**Screening crystals that contain indium for a target band gap**

The question here is which of 8 crystals that contain indium has a band gap of 2.57 eV, within 0.06 eV, where the band gap is calculated with PBE+U in GPAW one candidate at a time. These calculations start from structures that had already been relaxed with PBE.

Below, each candidate is shown with its mean atomic mass, known beforehand.

| candidate | structure | mean atomic mass (u) |
|---|---|---|
| ScInCu2O4 | P2/m | 43.9 |
| InBO3 | R-3c | 34.7 |
| InCuF4 | Cmmm | 42.4 |
| InCuO2 | P6_3/mmc | 52.6 |
| InCuO | Cmme | 64.8 |
| InCu3O2 | R-3m | 56.2 |
| AlInCu2O4 | P-3m1 | 41.6 |
| InCuO2 | Pna2_1 | 52.6 |

To pick candidates, we rely on what earlier results for crystals that contain indium show: those with a higher mean atomic mass mostly have a smaller band gap.

A first calculation for ScInCu2O4 gives a band gap of 1.46 eV. Below target. The next choice is InBO3, with a lower mean atomic mass of 34.7 u. Its result is 2.54 eV. This is the crystal we were looking for, so the search ends here, after two runs.